## Searching crystals of space group I4/mcm for a given mean nearest-neighbour distance

The runs below search 8 crystals of space group I4/mcm for one whose mean nearest-neighbour distance is 2.5415 Å, allowing 0.0200 Å either way. Each run covers one candidate and uses mBEEF in VASP.

For every candidate, the mean atomic mass is already known. It is given in the following table.

| candidate | mean atomic mass (u) |
|---|---|
| Mn2C | 40.63 |
| SrTiO3 | 36.70 |
| SrRuO3 | 47.34 |
| CaTiO3 | 27.19 |
| Mn2B | 40.23 |
| Ta2Pt | 185.66 |
| SrZrO3 | 45.37 |
| Ta2Ni | 140.20 |

Among crystals of space group I4/mcm, earlier results suggest that a higher mean atomic mass mostly goes with a larger mean nearest-neighbour distance. The search uses this to choose the next candidate. The search starts with SrZrO3, whose mean nearest-neighbour distance turns out to be 2.2004 Å. Too low, so the next choice is Ta2Ni, whose mean atomic mass is higher (140.20 u). The result is 2.5288 Å. With this result the search is complete. It took two runs in total.